Among 11 crystals that contain nickel, I looked for one with a transverse speed of sound of 2.65 km/s, within 0.03 km/s, calculating one at a time with MACE-MPA-0 in MACE 0.3.16.

Below is the mean atomic mass of each candidate, which was known beforehand.

\begin{tabular}{lrr}
\hline
candidate & structure & mean atomic mass (u) \\
\hline
Al7NiPt2Ru4 & P4mm & 74 \\
AlNiCuRh & Pmm2 & 63 \\
Ni3PdSi4 & R3 & 49 \\
CoNi2Mo2 & I4mm & 74 \\
NiCu3Ru & I4mm & 70 \\
CsLaNi4As4 & C2/m & 81 \\
AlNiCu2 & P3m1 & 53 \\
CoNiPd2 & Pmm2 & 83 \\
Fe5NiPt2 & Cmmm & 91 \\
Hf2MnNi & P4/mmm & 118 \\
TiAlNiCu & F-43m & 49 \\
\hline
\end{tabular}

For crystals that contain nickel, previous results suggest that the mean atomic mass and the transverse speed of sound mostly move in opposite directions. Candidates with a higher mean atomic mass should therefore have a lower transverse speed of sound, and I chose on that basis.

1. The first candidate was CsLaNi4As4, and its transverse speed of sound came out as 1.83 km/s.
2. That is too low, so the next candidate needed a lower mean atomic mass: Ni3PdSi4, with 49 u. It gave 2.74 km/s.
3. A linear estimate from the last two results gives a mean atomic mass of about 52 u. The nearest candidate still left was AlNiCu2 (53 u), which gave 2.70 km/s.
4. The value was above the target. Going to a higher mean atomic mass meant AlNiCuRh, at 63 u, which gave 2.66 km/s.

This one fits, and the search ended after four runs.